I search for the share of Ru replaced by Mo that gives RuSi (WC type) a lattice parameter c of 3.5622 Å, within 0.0050 Å. The runs use PBEsol in the unnamed plane-wave code. The available runs cover 0, 25, 50, 75 and 100 %, with nothing in between.

The first run, at 100 %, gives 3.4990 Å. A value below the target came from the very first run, which used an extreme setting. Only the settings on the opposite side are left, and 50 % is tried next, giving 3.5469 Å.

From the last two runs, a linear estimate gives about 34 %. The nearest available setting is 25 %, and there I get 3.5617 Å. This meets the target 3.5622 Å within the tolerance, so no further runs are needed.

I put all the runs described so far into the following table, in the order I made them.

\begin{tabular}{lr}
\hline
share replaced (\%) & c (Å) \\
\hline
100 & 3.4990 \\
50 & 3.5469 \\
25 & 3.5617 \\
\hline
\end{tabular}